## Screening crystals of three elements by effective hole mass

Which of 13 crystals of three elements has an effective hole mass of 1.03 mₑ, within 0.07 mₑ? The effective hole mass is calculated with PBE in Quantum ESPRESSO 7.5, one candidate at a time. Below is the band gap for each candidate, as found in earlier calculations.

```
candidate         band gap (eV)
ZrSiO4 (I4_1/a)           4.189
Sr2TiO4 (I4/mmm)          1.986
Y2SO2 (P-3m1)             3.010
In2TeS (Pmn2_1)           1.124
Cu3Ag3N2 (P-4m2)          0.522
B2PN (R3m)                0.345
Ga7As6P (R3m)             0.296
KLi7O4 (P-43m)            3.892
YAlN2 (P-4m2)             0.826
Li3BiO4 (Pmn2_1)          1.389
Lu2Ge2O7 (Fd-3m)          3.363
Si5Ge6Sn (P-4m2)          0.326
ZnCdSe2 (P-4m2)           0.680
```

In earlier results for crystals of three elements, band gap and effective hole mass mostly rise together. A candidate with a larger band gap is therefore expected to have a larger effective hole mass.

Starting with ZnCdSe2 gives 0.17 mₑ.

Since the value is too low, Sr2TiO4 is tried next for its larger band gap of 1.986 eV. It gives 1.52 mₑ.

Linear estimate: a band gap of about 1.512 eV. Nearest remaining candidate: Li3BiO4, at 1.389 eV. Result: 1.10 mₑ.

This crystal meets the target of 1.03 mₑ, and the search ends after three runs.